The task: find the biaxial strain in the (0001) plane at which GaN (wurtzite) has a band gap of 2.22 eV, give or take 0.02 eV. Each trial is an rSCAN calculation run in GPAW. Only the settings -1, -0.5, 0, +0.5 and +1 % are open to us, so we work with these.

At 0 %, the first calculation gives 2.33 eV. Too high so far. To see which way the value moves, we make a second run at +0.5 %, which gives 2.27 eV. From the last two results, a straight line suggests about +0.92 %. So we try +1 %, the nearest available setting. The result is 2.19 eV. Here the search runs out of settings. Between the neighbours +0.5 % and +1 % the result passes through 2.22 eV, but neither lands within the tolerance. We report +1 % as the closest, with 2.19 eV, and note that a straight line between the two results meets the target at about +0.81 %.